This search targets a formation energy of −0.3581 eV/atom (within 0.0200 eV/atom) among 8 crystals of space group I-4m2. I calculate candidates one by one with r2SCAN+D4 in the unnamed plane-wave code.

The following table lists the mean atomic mass of all candidates, which is known beforehand.

| candidate | mean atomic mass (u) |
|---|---|
| In3AsP2 | 80.22 |
| Al2In3Sb5 | 100.72 |
| Al2In3As5 | 77.30 |
| Ga2AgAsSe2 | 80.03 |
| In3Sb2As | 110.48 |
| Zn3Cd2SeS4 | 62.82 |
| Al2In3P5 | 55.33 |
| Al2In3N5 | 46.85 |

In earlier results for crystals of space group I-4m2, candidates with a higher mean atomic mass mostly showed a higher formation energy. I choose the next candidate accordingly.

I start with Al2In3As5, whose formation energy comes out as −0.4540 eV/atom. The result falls short of the target. I therefore choose In3AsP2, whose mean atomic mass is higher at 80.22 u, and obtain −0.3667 eV/atom. The value agrees with −0.3581 eV/atom within the tolerance, so this crystal is the answer to the search.